The aim is a density of 6.78 g/cm³ for NdFeSi (P4/nmm), with a tolerance of 0.01 g/cm³. The required biaxial strain in the (001) plane is located by a series of MACE-MPA-0 calculations in MACE. The settings considered here are restricted to -4.5, -3, -1.5 and 0 %.

The search is begun at 0 %, where 6.52 g/cm³ is found. It is known that stretching a crystal usually lowers its density. With the current value too low, the calculation was therefore repeated at -1.5 %, which yielded 6.60 g/cm³. From a straight line through the two most recent results, the target is expected at about -4.9 %. The run is made at -4.5 %, the nearest available setting, and gives 6.78 g/cm³. This lies within the tolerance, and the search was concluded after three runs.